A target elastic constant C11 among crystals of space group P-43m that contain carbon

Here we search 12 crystals of space group P-43m that contain carbon for one whose elastic constant C11 comes to 126 GPa within 5 GPa. Calculations with PET-MAD-S 1.6 in UPET are run for one candidate at a time.

Earlier calculations already give the volume per atom of each candidate, as listed in the following table.

| candidate | volume per atom (Å³) |
|---|---|
| Si4Ge3C | 17.98 |
| Ti4GeC3 | 15.23 |
| Ta4Ge3C | 21.23 |
| Ta4GeC3 | 16.32 |
| Si7C | 17.23 |
| Sn5C3 | 20.18 |
| Ge7C | 19.67 |
| Nb4Ge3C | 21.43 |
| GeSn4C3 | 18.83 |
| Si3SnC4 | 11.66 |
| Ti4Ge3C | 20.98 |
| Zr4GeC3 | 18.75 |

For crystals of space group P-43m that contain carbon, earlier results show that the volume per atom and the elastic constant C11 mostly move in opposite directions, so that a larger volume per atom goes with a lower elastic constant C11. We used this trend to pick the next candidate. We start with Ti4Ge3C. Its elastic constant C11 is 75 GPa. We need to bring the value up, so the next crystal should have a smaller volume per atom. We pick GeSn4C3 (18.83 Å³) and get 148 GPa. A linear estimate from the last two results points to a volume per atom of roughly 19.48 Å³. Among the crystals not yet calculated, Ge7C is nearest at 19.67 Å³, and we obtain 134 GPa. If the result changes linearly with the volume per atom through the last two points, the target lies at about 20.15 Å³. We therefore take Sn5C3, whose volume per atom of 20.18 Å³ is the closest left, and get 127 GPa. This is the crystal we were looking for, so the search ends here after four runs.